For PtSi (Pnma), at which share of Pt replaced by Pd does the formation energy come to -0.6135 eV/atom within 0.0090 eV/atom? This is settled by r2SCAN calculations in the unnamed code. Worth bearing in mind that runs are limited to 0, 25, 50, 75 and 100 %.

Starting at 75 %, the result is -0.5642 eV/atom. The value is above the target. With only one point the direction is unknown, so we try 100 %, which gives -0.5135 eV/atom. Drawing a straight line through the last two points puts the target near 51 %. We run the nearest available setting, 50 %, and get -0.6135 eV/atom. That is within the tolerance of the target, so the search stops here after three runs.